**ZrHf4O10 (C2/m): mean nearest-neighbour distance against pressure**

Target: a mean nearest-neighbour distance of 2.185 Å for ZrHf4O10 (C2/m), within 0.001 Å. The pressure is varied in SevenNet-l3i5 runs with SevenNet 0.13.0. The only available settings are 0, 2.5, 5 and 10 GPa.

At 5 GPa, the first run gives 2.178 Å. The value so far is too low. Since pressure usually brings the atoms closer together, the next run uses 0 GPa, which gives 2.191 Å. A straight line through the two latest runs hits the target at about 2.3 GPa. At 2.5 GPa, the nearest available setting, the result is 2.185 Å. That meets the target: at 2.5 GPa, the result is 2.185 Å, after three runs.